## Tuning the static permittivity of WS2 (R3m) by share of S replaced by Se

Using PBE+D3(BJ) in VASP, we search for the share of S replaced by Se at which WS2 (R3m) has a static permittivity of 13.38, to within 0.08. Calculations are available only at 0, 25, 50, 75 and 100 %.

Starting at 75 %, we obtain 13.03. With the value too low and only one point available, the direction is unclear. A second run at 50 % gives 12.63.

From the last two runs, a linear estimate puts the target at about 97 %. The closest available setting is 100 %, which gives 13.40. The result meets the target of 13.38 within the tolerance, ending the search after three runs.

For reference, the table gives all runs in the sequence in which they were performed.

```
share replaced (%)  static relative permittivity
75                                         13.03
50                                         12.63
100                                        13.40
```